**Looking through crystals that contain barium for a given formation energy**

This section describes a search among 12 crystals that contain barium for a formation energy of -0.72 eV/atom, allowing 0.10 eV/atom. Candidates are calculated one at a time with PBE in VASP. The mean atomic mass of each candidate is already known and is listed in the table below.

| candidate | mean atomic mass (u) |
|---|---|
| Ba2Mn5C4 (Fmm2) | 54.3 |
| Ba3Ti2SnO9 (Cm) | 51.4 |
| Ba3CaAs2O (P4/mmm) | 88.3 |
| Ba2CaSn3O9 (P4/mmm) | 54.3 |
| BaHfSiCl (R3m) | 94.8 |
| BaPb3S2O10 (Cm) | 61.4 |
| BaSrTaInO6 (I4/mmm) | 61.7 |
| Ba2ScNbO6 (Pmm2) | 50.9 |
| BaCr2Bi2O (P4/mmm) | 112.5 |
| BaRu2Bi2 (I4/mmm) | 151.5 |
| BaTaO3 (cubic perovskite) | 73.3 |
| BaSc2ZrO6 (R32) | 41.4 |

To guide the choice, we rely on earlier results for crystals that contain barium: in these, a higher mean atomic mass is mostly found together with a higher formation energy.

The first candidate is Ba2ScNbO6. Its formation energy is -3.08 eV/atom.

The result lies below the target, and we therefore turn to a crystal with a higher mean atomic mass: BaCr2Bi2O, whose mean atomic mass is 112.5 u. It gives -0.55 eV/atom.

The result lies above the target, and we therefore turn to a crystal with a lower mean atomic mass: BaHfSiCl, whose mean atomic mass is 94.8 u. It gives -0.72 eV/atom.

The result agrees with the target within the tolerance, so the search ends with this crystal.